Calculations with rev-vdW-DF2, carried out in VASP, were used to determine the strain along [010] under uniaxial stress at which the median optical transition energy of SnS (Cmcm) equals 2.52 eV within 0.01 eV. Calculations are available only at the following settings: -1.6, -0.8, 0, +0.8 and +1.6 %.

Starting at 0 %, the value obtained is 2.47 eV. The result lies below the target. To establish the direction, a second calculation is performed at +1.6 %, which yields 2.52 eV. This is within the tolerance, and the search ends here.